At what strain along [111] under uniaxial stress does the magnetocrystalline anisotropy energy of MnAu2Sn (Heusler) come to -0.022 meV/atom, within 0.004 meV/atom? Calculations with PBEsol in GPAW answer this. The available settings are limited to -1.5, -0.75, 0, +0.75 and +1.5 %.

We start at 0 % and get 0.000 meV/atom. Too high so far. To see which way the value moves, we make a second run at +0.75 %, which gives 0.020 meV/atom. A straight line through the last two runs reaches the target at about -0.82 %. The nearest setting available is -0.75 %, which gives -0.021 meV/atom. That is within the tolerance, so the search ends here.